Which of 10 films that contain gallium has an ionisation energy of 8.46 eV within 0.05 eV? To answer this, candidates were calculated one after another using HSE06@PBE as implemented in GPAW 26.7.0. The crystal structures had previously been relaxed with PBEsol. The band gap of each candidate, as known from earlier calculations, is listed in the table below.

| candidate | crystal structure | film | band gap (eV) |
|---|---|---|---|
| Al2GaAsP2(100) | Imm2 | 11.7 Å | 1.820 |
| Ga5Sb4As(100) | I-4 | 19.0 Å | 1.121 |
| AlGa3SbAs3(010) | Cm | 8.2 Å | 1.466 |
| GaAgSeS(010) | Cc | 12.3 Å | 2.335 |
| NaLiGa2Te4(100) | I-4 | 10.1 Å | 2.329 |
| Al2GaInP4(11-20) | P3m1 | 3.9 Å | 2.812 |
| AlGa4N5(10-10) | – | 14 Å, Al at the surface | 3.017 |
| NbGaO4(010) | Cmmm | 10.0 Å | 3.651 |
| GaAlP2(11-20) | P3m1 | 9.6 Å | 2.354 |
| AlGa3In2As6(10-10) | P31m | 12.3 Å | 1.635 |

Among films that contain gallium, a larger band gap has in earlier results mostly gone with a higher ionisation energy. The selection of candidates was guided accordingly.

The calculation for Ga5Sb4As(100), the first candidate, gives 5.02 eV. The result is under the target, so we moved to NbGaO4(010), a crystal with a larger band gap (3.651 eV). Its value is 8.43 eV. This is the crystal sought, identified after two runs.